We look for the biaxial strain in the (001) plane that brings the mean nearest-neighbour distance of LuAl8Cu4 (I4/mmm) to 2.6163 Å, with a tolerance of 0.0009 Å. The calculations use r2SCAN as implemented in VASP 6.6.1. The choice is restricted to the settings -0.5, 0, +0.5 and +1 %, since runs are possible at these values only.

The search begins at 0 %, with a result of 2.6069 Å. So far the value is too low. Since stretching a crystal usually moves its atoms apart, the next run moves to the side that this points to, with +1 %, and gives 2.6168 Å. Since this lies within the tolerance, no further runs are needed. Between the runs, an interpolation suggests that 2.6163 Å is reached exactly at about +0.949 %.